This section looks for a band gap of 2.755 eV among 11 crystals of space group I-4m2 that contain sulfur, with a tolerance of 0.040 eV. Calculations use LDA in FLEUR and are done one by one. Structures were taken from an earlier relaxation with PBEsol.

For each candidate, the mean atomic mass is known in advance. The values are:

\begin{tabular}{lr}
\hline
candidate & mean atomic mass (u) \\
\hline
MgCd2Te2S & 89.4 \\
MgCd2S3 & 57.6 \\
BeCd2Te2S & 86.8 \\
ZnCd2SeS2 & 72.2 \\
ZnCd2Te2S & 96.2 \\
La2TeSO & 90.7 \\
Hg3SeS2 & 124.1 \\
Mg3SeS2 & 36.0 \\
Zn2HgS3 & 71.3 \\
Cd3SeS2 & 80.1 \\
Zn2CdS3 & 56.6 \\
\hline
\end{tabular}

The choice is guided by earlier results for crystals of space group I-4m2 that contain sulfur. In these, the band gap is mostly smaller where the mean atomic mass is higher.

A first calculation on La2TeSO gives 1.537 eV. To bring the value up, a crystal with a lower mean atomic mass is chosen. This is MgCd2S3 (57.6 u), which gives 1.503 eV. Contrary to the rule of thumb, the result for MgCd2S3 moved away from the target. The mean atomic mass is not the only factor here. We go on. To bring the value up, a crystal with a lower mean atomic mass is chosen. This is Mg3SeS2 (36.0 u), which gives 2.753 eV. This crystal matches the target. No further candidates are needed.